## Matching a prescribed minimum direct gap within a set of crystals of two elements

We seek, among 9 crystals of two elements, a crystal whose minimum direct gap equals 1.837 eV to within 0.100 eV. Each candidate is computed in turn with vdW-DF in SIESTA 5.4.2. Before the present calculations, each structure was relaxed with r2SCAN.

The table below lists the known mean atomic mass of every candidate.

| candidate | structure | mean atomic mass (u) |
|---|---|---|
| Al2O3 | R-3c | 20 |
| GeO2 | P4_12_12 | 35 |
| Si2Ge | C2/m | 43 |
| SiGe3 | C2/m | 61 |
| TiO2 | rutile | 27 |
| Cu2O | Pn-3m | 48 |
| Si7Ge | R3m | 34 |
| SiGe4 | C2/m | 64 |
| Ta2O5 | Cmmm | 63 |

Within crystals of two elements, previous results link a higher mean atomic mass mostly to a smaller minimum direct gap. The next candidate is chosen with this in mind.

1. The first candidate, Si7Ge, gives a minimum direct gap of 1.446 eV.
2. Next is TiO2, whose mean atomic mass of 27 u is lower. Its result is 1.833 eV.

This crystal is the one sought, and the search ends after two runs.